### Which of the crystals of space group R3c has the wanted mean nearest-neighbour distance

Below, 10 crystals of space group R3c are examined one at a time until one has a mean nearest-neighbour distance within 0.0200 Å of 2.4913 Å. Each mean nearest-neighbour distance is calculated with PET-OMAD-S in UPET.

Each candidate's mean atomic mass is known in advance and appears in the table below.

```
candidate,mean atomic mass (u)
MgGeSe3,66.77
AlGaSe3,66.72
TiZnO3,32.25
AlBiS3,66.43
ScAlO3,23.99
SiSnS3,48.59
LiOsO3,49.03
ZnGeO3,37.20
NiBiO3,63.13
ScInO3,41.55
```

The choice is guided by what earlier results show for crystals of space group R3c: where the mean atomic mass is higher, the mean nearest-neighbour distance is mostly larger as well.

1. We start with SiSnS3. Its mean nearest-neighbour distance is 2.2077 Å.
2. Too low. Moving to a higher mean atomic mass, the search takes AlBiS3, at 66.43 u, which returns 2.4607 Å.
3. Since the value falls short of the target, MgGeSe3 was taken next because of its higher mean atomic mass of 66.77 u. The result is 2.4880 Å.

The search therefore ends with this crystal.